The minimum direct gap of 10 crystals that contain gallium is calculated one candidate at a time, with LDA in Quantum ESPRESSO 7.5, until one comes within 0.10 eV of 0.47 eV. Earlier calculations give the following values of volume per atom for the candidates.

| candidate | volume per atom (Å³) |
|---|---|
| GaAgTe2 (I-42d) | 29.01 |
| AlGaInN3 (P2_1) | 11.91 |
| GaInO3 (R3c) | 10.68 |
| Ga2O3 (R-3c) | 9.46 |
| GaBP2 (P-4m2) | 15.12 |
| GaPO4 (I-4) | 14.23 |
| AlGa2N3 (P3m1) | 10.82 |
| GaIn2P3 (P3m1) | 22.97 |
| GaAl3N4 (P-43m) | 10.38 |
| Ga3SbP2 (I-4m2) | 22.09 |

The choice was guided by a trend found in earlier results for crystals that contain gallium: where the volume per atom is larger, the minimum direct gap is mostly smaller.

Starting with GaBP2, the calculated value is 0.58 eV. Since the result is too high, Ga3SbP2 is chosen next for its larger volume per atom of 22.09 Å³. Its calculated value is 0.45 eV. As the result lies within the tolerance, the search ended with this crystal.